Finding a crystal with a given formation energy among crystals that contain aluminium

This search covers 14 crystals that contain aluminium. The target formation energy is -1.253 eV/atom, with a tolerance of 0.090 eV/atom. One candidate at a time is calculated with PBEsol, using VASP 6.6.1.

The table below lists the mean atomic mass of each candidate. These values are already known.

| candidate | structure | mean atomic mass (u) |
|---|---|---|
| Sc2Al3InN6 | P31m | 30.8 |
| AlGa2SbN4 | P3m1 | 43.0 |
| Al2GaIn2Sb5 | Cm | 96.2 |
| Al2CuRu | Cmmm | 54.6 |
| SrAlPt | P-6m2 | 103.2 |
| Al3GaAs2N2 | P-4m2 | 41.1 |
| LaAlSe3 | R-3c | 80.6 |
| LaScAl2O6 | P-3m1 | 33.4 |
| BaAl4 | I4/mmm | 49.1 |
| Sc2Al3InCu3O12 | Cm | 31.8 |
| VAlS4 | I-4 | 34.4 |
| AlFe4GeO8 | F-43m | 32.2 |
| Ti2Al3IrRu4 | P4mm | 77.3 |
| ScAlGa2O6 | R-3 | 30.7 |

Earlier results for crystals that contain aluminium show a pattern. Those with a higher mean atomic mass mostly have a higher formation energy. This guides our choice among them.

The first candidate is LaScAl2O6. Its formation energy comes out at -3.200 eV/atom.

Since the result is too low, the next candidate has a higher mean atomic mass. It is LaAlSe3, whose mean atomic mass is 80.6 u. The calculation gives -1.329 eV/atom.

The value meets the target of -1.253 eV/atom. The search ends with this crystal.